# Finding the share of Li replaced by Na that gives LiF (rock salt) the wanted mean nearest-neighbour distance

The question is at which share of Li replaced by Na the mean nearest-neighbour distance of LiF (rock salt) reaches 2.32 Å, within 0.02 Å. I answered it with PBEsol calculations in Quantum ESPRESSO. Keep in mind that runs are only possible at 0, 25, 75 and 100 %, so the answer has to be one of those settings.

The first setting tried is 75 %, which gives 2.27 Å. The value is below the target, but a single run doesn't show the direction. A second run at 0 % gives 2.00 Å. Going by a straight line through the previous two points, the target should be near 89 %. At 100 %, the nearest setting on offer, the result is 2.32 Å. Good enough, as it's inside the tolerance, and the search ends there.